We want to find the pressure at which Pt (fcc) has a density of 21.18 g/cm³, to within 0.08 g/cm³. The calculations use r2SCAN in GPAW. Keep in mind that the runs are limited to 0, 5, 10 and 15 GPa.

Starting at 0 GPa, we obtain 21.04 g/cm³.

So far the result is too low. We know that pressure raises the density. That points us to 5 GPa, and this run gives 21.42 g/cm³.

There is no setting that meets the target. It lies between the results for 0 GPa and 5 GPa, and neither is close enough. We keep 0 GPa as the closest, with 21.04 g/cm³, and note that a linear interpolation gives about 1.8 GPa for 21.18 g/cm³.